The task in this entry is to find the biaxial strain in the (0001) plane at which the in-plane stress of ScInN2 (R-3m) comes to 9.05 GPa, with a tolerance of 1.00 GPa. I use PBEsol in VASP 6.6.1. Calculations can be done at -2.4, -1.2, +1.2 and +2.4 % and at no other settings.

The first run, at -2.4 %, gives -11.59 GPa. The value so far is too low. Since more stretching needs more tensile stress, I move to +1.2 %, which gives 5.04 GPa.

From the last two runs, a straight line points to about +2.1 %. At +2.4 %, the nearest available setting, the result is 9.63 GPa. This is within the tolerance, so I stop here.